Problem: find the biaxial strain in the (111) plane for which the calculated strain normal to the plane of Sr7CaTi8O24 (Pm-3m) lies within 0.060 % of 0.300 %. Method: PBE, in VASP. Only the following settings are available for runs: -1, -0.5, +0.5 and +1 %.

Starting at +1 %, we find -0.624 %. Our current result is too low. We know that a crystal that is stretched in a plane usually gets thinner across it, and this tells us to move to +0.5 %. There the value is -0.327 %.

If the value changes linearly, the target lies at about -0.56 %. So we take -0.5 %, the nearest setting, and find 0.319 %. We have reached the target of 0.300 % within the tolerance, which ends the search.

The table below lists every run described above, in the order in which it was carried out.

| strain (%) | normal strain (%) |
|---|---|
| 1 | -0.624 |
| 0.5 | -0.327 |
| -0.5 | 0.319 |